The task: find which of 16 films with (110) faces reaches an ionisation energy of 8.6 eV, within 0.2 eV, calculating one candidate at a time with AM05 in SIESTA.

The table lists the band gap of each candidate from earlier calculations.

| candidate | crystal structure | film | band gap (eV) |
|---|---|---|---|
| InN(110) | zinc blende | 16.1 Å | 0.3 |
| ZnSnSb2(110) | I-42d | 4.4 Å | 0.6 |
| ZnCl2(110) | I-42d | 10.3 Å | 3.8 |
| HfO2(110) | I4_1/amd | 4.2 Å | 3.0 |
| GaAs(110) | zinc blende | 4.0 Å | 1.7 |
| MgF2(110) | rutile | 13.1 Å | 5.8 |
| RbNaHI(110) | P4mm | 12.3 Å | 3.4 |
| Ba2PtH6(110) | Cmce | 5.4 Å | 2.2 |
| BaO(110) | rock salt | 5.9 Å | 1.0 |
| Sn(110) | diamond | 11.8 Å, H-capped | 0.3 |
| YInP2(110) | – | 8 Å, Y at the surface | 0.5 |
| CsKI2(110) | – | 11 Å, K at the surface | 3.6 |
| NaBr(110) | rock salt | 12.6 Å | 3.9 |
| YSc2N3(110) | I4/mmm | 4.6 Å | 0.3 |
| ZrNF(110) | half-Heusler | 9.1 Å | 2.8 |
| CsRbI2(110) | – | 11 Å, Rb at the surface | 3.7 |

Earlier results for films with (110) faces show that those with a larger band gap mostly have a higher ionisation energy. This guides the choice.

Calculated first, ZnSnSb2(110) gives 4.7 eV. Too low. Moving to a larger band gap, the next candidate is NaBr(110) (3.9 eV), which yields 5.7 eV. The value is too low, so MgF2(110) is tried next for its larger band gap of 5.8 eV. It gives 8.6 eV. The search therefore ends here with the crystal sought.